Goal: find the biaxial strain in the (001) plane at which the strain normal to the plane of ZnCdTeSe (Pmm2) is 2.477 %, give or take 0.300 %. The calculations are done with LDA in VASP 6.6.1. Runs can only be done at the following settings: -2, -1, +1 and +2 %.

Starting at +1 %, we get -1.304 %. So far the result is too low. The physics helps here: a crystal that is stretched in a plane usually gets thinner across it. Following that, we go to -2 %, which gives 2.561 %.

With that, the result is inside the tolerance and no further runs are needed. An interpolation between the runs puts exactly 2.477 % at roughly -1.93 %.